Task: among 11 crystals of space group Cm that contain oxygen, find one with a bulk modulus of 112.49 GPa (tolerance 3.00 GPa). Method: MACE-MPA-0, in MACE, one candidate per run. The table lists the volume per atom of each candidate as obtained in earlier calculations.

```
candidate,volume per atom (Å³)
Ba3SrCu4O8,16.5
Sc2TiGeO7,13.2
Sc2TiSiO7,12.7
Mg2Zn3CdO6,13.0
In2GeSnO7,14.3
Al2SiGeO7,10.8
HfTi2WO8,13.6
Mg2ZnCd2CuO6,13.6
Sc2TiSnO7,14.1
Y2ScNbO7,16.4
Mg3Al2SnO8,11.0
```

The choice is guided by earlier results for crystals of space group Cm that contain oxygen, in which those with a larger volume per atom mostly have a lower bulk modulus.

Run 1, Mg2ZnCd2CuO6: 103.26 GPa.

Too low, so a crystal with a smaller volume per atom is next: Mg2Zn3CdO6, with volume per atom 13.0 Å³. It gives 112.10 GPa.

The result matches the target 112.49 GPa, so this is the crystal looked for. The search stops after two runs.